Our aim is a volume per atom of 11.13 Å³ for HfO2 (P4_2/nmc), within 0.01 Å³. The setting to vary is the biaxial strain in the (001) plane, and each run is a PET-OMAD-S calculation in UPET. Runs can be done at 0, +0.5, +1 and +1.5 %, but not at any setting in between or beyond.

The search begins at 0 %, with a result of 10.87 Å³.

The value we have is too low, and we know that stretching a crystal usually gives it more volume. That points us to +1 %. This run gives 11.04 Å³.

A linear estimate from the last two runs points to about +1.53 %. We use +1.5 %, the nearest setting we can run, and obtain 11.13 Å³.

That meets the target of 11.13 Å³. The search is complete after three runs.